For Mg2GeSnO6 (R3), the minimum direct gap should reach 3.16 eV, within 0.01 eV. The biaxial strain in the (0001) plane needed is found with PBE in VASP. Calculations are available only at -0.5, 0, +0.5 and +1 %.

A first run at 0 % yields 3.10 eV. The result lies below the target, and one run cannot tell which way to move. Trying +1 % gives 2.93 eV. Through the last two results, a straight line meets the target at about -0.35 %, so the next run is at -0.5 %. It gives 3.16 eV. The target is reached at -0.5 %, where the value is 3.16 eV.